### Screening crystals that contain gallium by minimum direct gap

Among 14 crystals that contain gallium, we look for a minimum direct gap of 1.584 eV with a tolerance of 0.300 eV. The minimum direct gap of each candidate is calculated with GLLB-SC in GPAW, one at a time. Before these calculations, the structures had been relaxed with PBEsol, which is a different method.

The following table shows each candidate with its known mean atomic mass.

| candidate | structure | mean atomic mass (u) |
|---|---|---|
| Ga3SbAs2 | Imm2 | 80.13 |
| Al5GaAs6 | Pmm2 | 54.51 |
| Ga3AlN4 | Pm | 36.52 |
| Al3GaO6 | R3 | 24.67 |
| Sc2AlGaO6 | R3 | 28.26 |
| GaIn3As2P2 | Amm2 | 78.25 |
| Ga3AsP2 | I-4m2 | 57.67 |
| GaBP2 | P3m1 | 35.62 |
| Al2GaBN4 | P3m1 | 23.82 |
| Ga2AsP | Cm | 61.34 |
| AlGaIn3P5 | Cm | 59.60 |
| GaCuO2 | R-3m | 41.32 |
| GaAgO2 | P6_3/mmc | 52.40 |
| AlGaAsP | Pmm2 | 50.65 |

To decide which candidate to try, we use what is known about crystals that contain gallium. Earlier results show that those with a higher mean atomic mass mostly have a smaller minimum direct gap. Starting with AlGaAsP, we obtain 2.351 eV. This is too high, so the next candidate should have a higher mean atomic mass. We take Ga3AsP2, whose mean atomic mass is 57.67 u. It gives 2.276 eV. The value exceeds the target, so a crystal with a higher mean atomic mass comes next. For Ga2AsP, with 61.34 u, the result is 1.647 eV. No further crystals need to be checked, because this result is within the tolerance. This crystal is the one that was looked for.